## Search among crystals that contain sulfur for a given cohesive energy

One candidate at a time, RPA@HF calculations in VASP are used to find which of 10 crystals that contain sulfur reaches a cohesive energy of 3.637 eV/atom, to within 0.040 eV/atom. The crystal structures had been relaxed beforehand with HSE06. Known mean atomic masses of the candidates:

```
candidate	structure	mean atomic mass (u)
GaCdAsS	R3m	72.28
AlCdAsS	R3m	61.59
GaCuS2	R-3m	49.35
MgCdS2	P3m1	50.21
MgS	zinc blende	28.18
LiBS2	I-42d	20.47
ZnS	wurtzite	48.72
MgZnS2	P3m1	38.45
AgCSN	R3m	41.49
MgS	wurtzite	28.18
```

In earlier results for crystals that contain sulfur, the cohesive energy is mostly lower where the mean atomic mass is higher. This was taken as a guide for the search among crystals that contain sulfur.

For ZnS, taken first, the cohesive energy is found to be 2.946 eV/atom. Since the result is too low, LiBS2 follows, its mean atomic mass being lower at 20.47 u. It gives 4.070 eV/atom. Since the result is too high, AgCSN follows, its mean atomic mass being higher at 41.49 u. It gives 3.870 eV/atom. The search was concluded with no match found. A mean atomic mass between 41.49 u and 48.72 u is expected for the wanted crystal, based on the results obtained and the rule followed, and the untried candidates were checked against that range without success. Nearest result: AgCSN, 3.870 eV/atom.